Suppose we need a crystal with a band gap of 2.980 eV, within 0.300 eV, from a set of 11 crystals that contain oxygen. Calculations with MVS in VASP are done for one candidate after another. The geometries used here come from an earlier relaxation with HSE06.

We already know the mean atomic mass of every candidate, as the table below shows.

```
candidate   structure  mean atomic mass (u)
BaCaGaRuO6      F-43m                    44
Ta2O5            Cmmm                    63
GaAgO2           R-3m                    52
Ba2RuBiO6       Fm-3m                    68
Be8S7O           Imm2                    20
SiO2           rutile                    20
KNbO3             R3m                    36
BeO          P4_2/mnm                    13
BaCaAlRuO6      F-43m                    40
BaCaRuBO6       F-43m                    39
BaCaInRuO6      F-43m                    49
```

In earlier results for crystals that contain oxygen, the mean atomic mass and the band gap mostly move in opposite directions, those with a higher mean atomic mass having a smaller band gap. We follow this trend in choosing.

A first calculation for BeO yields a band gap of 8.363 eV. This is too high, so we turn to a crystal with a higher mean atomic mass: BaCaInRuO6, with 49 u. It gives 1.096 eV. A linear estimate from the last two results suggests a mean atomic mass near 40 u. The closest remaining candidate is BaCaAlRuO6, at 40 u, which yields 0.609 eV. Against expectation, BaCaAlRuO6 moved away from the target, a reminder that the mean atomic mass is only a rough guide. Since the result is too low, we move to Be8S7O, whose mean atomic mass of 20 u is lower. Its result is 3.475 eV. The result is too high. Following the rule of thumb, we pick KNbO3, which has a higher mean atomic mass of 36 u, and obtain 3.046 eV. This is the crystal that was sought, so the search ends here.